### Adjusting biaxial strain in the (10-10) plane to obtain a given in-plane stress for Si3N4 (P6_3/m)

The question taken up next concerns Si3N4 (P6_3/m): which biaxial strain in the (10-10) plane gives it an in-plane stress of -8.9 GPa, to within 0.9 GPa? It is settled by calculations with SevenNet-0+D3(BJ) in SevenNet. Calculations are available at -2, -1, +1 and +2 % and at no other settings.

At +1 %, the starting point, the result is 4.4 GPa. So far the result is too high. It is known that more stretching needs more tensile stress, and this points the search toward -1 %. The value there is -4.6 GPa. The linear estimate from the last two runs is about -2.0 %, and the nearest available setting, -2 %, yields -9.4 GPa. Since this falls within the tolerance, the search is complete.